## Screening films with (100) faces for a target electron affinity

This search covers 11 films with (100) faces, and the aim is an electron affinity of 4.08 eV within 0.10 eV. Candidates are calculated one by one with LDA in VASP. Relaxation of the crystal structures had been done beforehand with r2SCAN.

The table below lists the band gap for each candidate, taken from earlier calculations.

\begin{tabular}{lrrr}
\hline
candidate & crystal structure & film & band gap (eV) \\
\hline
Ga2In3As5(100) & Imm2 & 8.4 Å & 0.91 \\
HfSnO4(100) & Cmmm & 13.5 Å & 1.43 \\
In2CuAsSe2(100) & I-4m2 & 4.2 Å & 0.47 \\
TiGeO4(100) & P-42\_1m & 6.8 Å & 2.23 \\
CO2(100) & P4\_12\_12 & 8.1 Å & 4.69 \\
In3SbAsP(100) & Imm2 & 8.7 Å & 0.53 \\
AlInAs2(100) & Pmn2\_1 & 4.2 Å & 1.63 \\
YOF(100) & P4/nmm & 9.5 Å & 3.69 \\
SrCaTi2O6(100) & I-42m & 10.8 Å & 2.49 \\
NbCrO4(100) & I-4m2 & 7.7 Å & 0.16 \\
ZnSn2O3(100) & C2/m & 13.3 Å & 1.61 \\
\hline
\end{tabular}

Guiding the choice is a trend seen in earlier results for films with (100) faces, where a larger band gap mostly goes with a smaller electron affinity.

First in line is Ga2In3As5(100), whose electron affinity is 4.25 eV. This is too high, so a crystal with a larger band gap is next: HfSnO4(100), with 1.43 eV. It gives 6.35 eV. The result for HfSnO4(100) moved away from the target, against the rule of thumb, so the band gap is not all that counts. The search continues. With the result too high, YOF(100) is chosen for its larger band gap of 3.69 eV. It yields 1.53 eV. Linear estimation from the last two results suggests a band gap of about 2.49 eV. With 2.49 eV, SrCaTi2O6(100) is the nearest candidate left. It yields 4.09 eV. That value lies close enough to 4.08 eV, and this crystal ends the search after four runs.